### HfSnS4 (P-3m1): the strain along [11-20] under uniaxial stress required for a specified uniaxial stress

The question addressed here was at which strain along [11-20] under uniaxial stress the uniaxial stress of HfSnS4 (P-3m1) would equal 1.99 GPa to within 0.20 GPa. It was answered with rev-vdW-DF2 calculations in VASP. The grid of settings comprised -1.6, -0.8, +0.8 and +1.6 % only.

The search began at -1.6 %, where the value was -2.11 GPa. The run so far had given a value that was too low. The next setting, +0.8 %, was taken on the side indicated because more stretching needs more tensile stress. It yielded 0.96 GPa. A linear estimate from the last two runs placed the target near +1.61 %, so the next run was made at +1.6 %, the closest available setting. It gave 1.89 GPa. This lay close enough to the target of 1.99 GPa, and the search stopped after three runs.